### Which biaxial strain in the (001) plane gives YPtSb (half-Heusler) the wanted volume per atom

To find the biaxial strain in the (001) plane that gives YPtSb (half-Heusler) a volume per atom of 23.63 Å³ within 0.06 Å³, I ran PBEsol calculations in the unnamed code. The setup allows runs at -2, -1, 0, +1 and +2 % and at no other settings.

At 0 %, the first run gives 23.20 Å³. The value so far is too low. Since stretching a crystal usually gives it more volume, the next run was +1 %, which gave 23.48 Å³. The last two runs give a linear estimate of about +1.5 %. The next run is at +2 %, the nearest setting, and gives 23.76 Å³. There is no setting that meets 23.63 Å³ within the tolerance. The results for the neighbouring settings +1 % and +2 % lie on either side of it, and neither is close enough. +2 % is the closer one, at 23.76 Å³. Joining the two results with a straight line gives about +1.5 % for the target.